At which strain along [111] under uniaxial stress does the transverse strain of CsTlCl3 (Fm-3m) come to 0.83 %, within 0.09 %? We answer this with calculations using PET-OMAD-S in UPET 0.3.1. Runs are possible only at -2, -1, +1 and +2 %, and the search therefore stays within this set.

We start at +2 % and obtain −0.86 %.

So far the value is too low. We know that a crystal that is stretched in one direction usually shrinks across it. The next run therefore uses +1 % and returns −0.45 %.

A linear estimate from the last two runs places the target near −2.1 %. We run at −2 %, the closest setting available, and obtain 0.86 %.

The value falls within the tolerance. We stop the search.